Matching a target density of states near the Fermi level among crystals that contain hydrogen

Among 8 crystals that contain hydrogen, which one comes to a density of states near the Fermi level of 0.69 states/eV per atom, within 0.02 states/eV per atom? To find out, r2SCAN calculations are run in Quantum ESPRESSO 7.5, one crystal at a time. Structural relaxation was done first, with PBEsol, and the calculations here were run on the resulting structures.

We already have the mean atomic mass for all candidates, as listed here.

| candidate | structure | mean atomic mass (u) |
|---|---|---|
| ZrTiH2 | Pmmm | 35.28 |
| VMoH | Cm | 49.30 |
| SrCuH3 | cubic perovskite | 30.84 |
| Li4MoH4 | I4/m | 14.19 |
| TiMoH | Cm | 48.27 |
| ZrMoH | Amm2 | 62.73 |
| MnMoH | P3m1 | 50.63 |
| TaVH | Cm | 77.63 |

In previous results for crystals that contain hydrogen, the density of states near the Fermi level is mostly higher when the mean atomic mass is higher. That trend guides which candidate to try.

The first candidate is Li4MoH4, with a density of states near the Fermi level of 0.22 states/eV per atom. That is below the target, so the next candidate has a higher mean atomic mass: MnMoH, at 50.63 u. It gives 0.69 states/eV per atom. So this crystal meets the target 0.69 states/eV per atom, and no further candidates need to be checked.